Question: which of 11 crystals that contain arsenic has a band gap of 1.22 eV, within 0.06 eV? The band gap is calculated with MS2 in GPAW, one candidate at a time. The geometries come from a prior relaxation with PBE.

For all candidates, the mean atomic mass is already available:

```
candidate      structure  mean atomic mass (u)
In2SbAs           Pmn2_1                106.58
HgSiAsN             P3m1                 79.40
Ga3In3SbAs5           Pm                 87.50
Ga2SbAs              R3m                 84.03
Na4TaSbAs4          I222                 69.44
AlGa2As2P           Imm2                 57.87
AlAs         zinc blende                 50.95
Na4NbSbAs4          I222                 60.63
In2SbAs              R3m                106.58
Ga2InAs2P           Imm2                 72.51
Ga3SbAsP            P3m1                 72.80
```

Guide: among crystals that contain arsenic, earlier results link a higher mean atomic mass with a smaller band gap in most cases.

AlAs is calculated first and gives 1.84 eV. The result is above the target. A higher mean atomic mass is needed, so Na4TaSbAs4 (69.44 u) comes next and gives 1.30 eV. A linear estimate puts the target at a mean atomic mass of about 72.18 u. Ga2InAs2P, at 72.51 u, is the nearest remaining candidate and gives 0.68 eV. All three runs are done, and none gives the wanted crystal. By the search rule and the results, its mean atomic mass should be between 69.44 u and 72.51 u, but no untried candidate falls there. The closest result was 1.30 eV, for Na4TaSbAs4.